At which number of layers does Ga2TeSe (R3m) have a band gap of 0.421 eV, within 0.040 eV? Calculations with PBE+D3(BJ) in GPAW provide the answer. Runs exist for 1, 2, 3 and 4 layers and for no other settings, so the question has to be answered on this grid.

The first run, at 3 layers, gives 0.631 eV. We are above the target, and with only one run the way forward is not clear. At 2 layers the value is 0.963 eV. Since the last step took us the wrong way, we go to the other side, to 4 layers, and obtain 0.399 eV. This is within the tolerance of the target, so the search ends here.